Reaching a target mean nearest-neighbour distance in Sn2CO2 (single layer) by adjusting the biaxial strain in its plane

The question here is at which biaxial strain in its plane the mean nearest-neighbour distance of Sn2CO2 (single layer) reaches 2.0813 Å, within 0.0010 Å. We answer it with WC calculations in SIESTA 5.4.2. The available settings are limited to 0, +1.5, +3 and +6 %.

The first run, at 0 %, gives 2.0512 Å. Our current value is too low, and stretching a crystal usually moves its atoms apart. The search therefore moves to +3 %, which gives 2.0665 Å.

From a straight line through the previous two runs, the estimate is about +5.9 %. The next run is at +6 %, as near to it as we can get, giving 2.0806 Å. The result is close enough to the target, so we are done after three runs.

To close this part, the table below shows each of the runs in turn, in the order they were made.

| strain (%) | mean nearest-neighbour distance (Å) |
|---|---|
| 0 | 2.0512 |
| 3 | 2.0665 |
| 6 | 2.0806 |